### A screen of crystals of 5 elements by mean nearest-neighbour distance

This part of the data set asks which of 11 crystals of 5 elements has a mean nearest-neighbour distance of 2.364 Å, within 0.040 Å. The mean nearest-neighbour distance is calculated for one candidate at a time with r2SCAN in VASP.

Each candidate's mean atomic mass was available from the start and is listed below.

| candidate | mean atomic mass (u) |
|---|---|
| ZnCdCu4Ge2Se8 (Amm2) | 76 |
| AlGa3In2Sb5As (Cm) | 96 |
| Na2BH4ClO4 (P4/nmm) | 13 |
| Ba4Zr2HfTiO12 (I4mm) | 58 |
| NaCdCO3F (P-6m2) | 31 |
| ZrSiGeSnO8 (Pmmm) | 37 |
| CuAgHgSnTe4 (I-4) | 125 |
| ZnCdSnPbAs4 (I-4) | 100 |
| Cu2HgSnSeS3 (Cm) | 78 |
| ZrCuAgHgS4 (I-4) | 74 |
| KLaMgMoO6 (F-43m) | 39 |

For crystals of 5 elements, the mean atomic mass and the mean nearest-neighbour distance have mostly risen together in earlier results. Those with a higher mean atomic mass tend to have a larger mean nearest-neighbour distance, and this guides the choice.

The search starts with NaCdCO3F, whose mean nearest-neighbour distance turns out to be 1.727 Å.

That is below the target. The next candidate therefore has a higher mean atomic mass: ZnCdCu4Ge2Se8, at 76 u, which gives 2.418 Å.

By a linear estimate from the last two results, the target corresponds to a mean atomic mass near 72 u. The closest remaining candidate is ZrCuAgHgS4 (74 u), which yields 2.381 Å.

The search stops here, since this crystal is the one that was looked for.